# Looking through crystals that contain nitrogen for a target value of band gap

Target: a band gap of 1.1 eV, within 0.1 eV, for one of 9 crystals that contain nitrogen. Calculations are done one at a time with rSCAN in VASP. Before these calculations, all structures had been relaxed using PBE. For each candidate the table gives the mean atomic mass, which is known beforehand.

```
candidate         mean atomic mass (u)
Ti2Ta2CN3 (Pmm2)                    64
Ge5SnN8 (Pm)                        42
YSc2InN4 (Pmm2)                     44
Al3GaB2N6 (P3m1)                    21
YSc6InN8 (C2/m)                     37
AlBN2 (Cm)                          16
HfTi2CN2 (P3m1)                     52
YInN2 (P4/nmm)                      58
ZrTiVN3 (P3m1)                      39
```

Guide for the choice: in earlier results for crystals that contain nitrogen, a higher mean atomic mass mostly comes with a smaller band gap. Beginning with Ti2Ta2CN3 gives 0.0 eV. To bring the value up, YInN2 is chosen (mean atomic mass 58 u, lower). Result: 1.1 eV. It meets the target of 1.1 eV. This is the crystal sought.